Which of 14 films with (100) faces reaches an ionisation energy of 5.015 eV, within 0.200 eV, is settled by calculation. With r2SCAN+D3(BJ)-ATM in the unnamed plane-wave code, the candidates are treated one at a time.

We begin from the mean nearest-neighbour distance of the candidates, available from earlier calculations and listed below.

| candidate | crystal structure | film | mean nearest-neighbour distance (Å) |
|---|---|---|---|
| AlGa2As3(100) | Imm2 | 6.0 Å | 2.4324 |
| Al2GaInN4(100) | I-4 | 11.4 Å | 1.8802 |
| Li2MgZrO4(100) | I-4m2 | 10.5 Å | 2.0563 |
| SrCaTi2O6(100) | – | 8 Å, O at the surface | 1.9890 |
| CsCSN(100) | Pnma | 12.3 Å | 1.7857 |
| Ga2InAs3(100) | Imm2 | 6.1 Å | 2.4662 |
| ScHfTaO6(100) | P4_2nm | 9.6 Å | 1.9508 |
| SiGeO4(100) | Cmmm | 6.1 Å | 1.7341 |
| SrCu2S2(100) | I4/mmm | 11.2 Å | 2.3962 |
| SrTiO3(100) | I4/mcm | 8.3 Å | 1.9949 |
| Mg4Zn3O7(100) | C2/m | 9.5 Å | 2.0269 |
| GaInSb2(100) | Pmn2_1 | 8.9 Å | 2.6854 |
| Ba2ZrO4(100) | I4/mmm | 6.3 Å | 2.2330 |
| BiVO4(100) | I4_1/amd | 3.7 Å | 1.7938 |

Earlier results for films with (100) faces show that those with a larger mean nearest-neighbour distance mostly have a lower ionisation energy. This guides the choice of the next candidate.

First we calculate AlGa2As3(100), which gives 5.373 eV.

Too high. Following the rule of thumb, we choose Ga2InAs3(100), whose mean nearest-neighbour distance of 2.4662 Å is larger, and find 5.186 eV.

This crystal is therefore the one we were looking for.